We looked for a crystal among 12 crystals of four elements whose density is 4.110 g/cm³, within 0.080 g/cm³, calculating one candidate at a time using PBE in ABINIT 10.8.3. The table below gives the mean atomic mass of each candidate, which is known beforehand.

<table>
<tr><th>candidate</th><th>structure</th><th>mean atomic mass (u)</th></tr>
<tr><td>ScAl2InO6</td><td>P-3m1</td><td>31.0</td></tr>
<tr><td>Al2GaInP4</td><td>Cm</td><td>45.3</td></tr>
<tr><td>Rb2InAuI6</td><td>Fm-3m</td><td>124.4</td></tr>
<tr><td>Mg4SiSnO8</td><td>F-43m</td><td>26.6</td></tr>
<tr><td>YVSi2O8</td><td>I-4m2</td><td>27.0</td></tr>
<tr><td>AlGa2SbN2</td><td>P3m1</td><td>52.7</td></tr>
<tr><td>CdMoSiO6</td><td>P312</td><td>36.9</td></tr>
<tr><td>SrTiAl2O6</td><td>I-42m</td><td>28.5</td></tr>
<tr><td>CsGeBrCl2</td><td>Cm</td><td>71.3</td></tr>
<tr><td>Sr2H3NO6</td><td>P-62m</td><td>24.0</td></tr>
<tr><td>Cd4Te2SeS</td><td>Pm</td><td>102.0</td></tr>
<tr><td>Li3Al2GaO6</td><td>P31m</td><td>20.0</td></tr>
</table>

Earlier results for crystals of four elements show that those with a higher mean atomic mass mostly have a higher density. This guides the choice of the next candidate.

1. A first calculation for Sr2H3NO6 yields a density of 3.439 g/cm³.
2. Since the value is too low, the next candidate should have a higher mean atomic mass. That is AlGa2SbN2, at 52.7 u, and it yields 5.147 g/cm³.
3. A straight-line estimate through the last two results lands at a mean atomic mass of about 35.3 u. Since CdMoSiO6, at 36.9 u, is closest among the rest, it was run next and gave 5.284 g/cm³.
4. Here CdMoSiO6 moved the result away from the target, against expectation from the rule of thumb. The mean atomic mass alone does not settle it, and we go on. Since the value is too high, the next candidate should have a lower mean atomic mass. That is Mg4SiSnO8, at 26.6 u, and it yields 4.119 g/cm³.

This crystal meets the target of 4.110 g/cm³ and is the one we wanted. The search took four runs.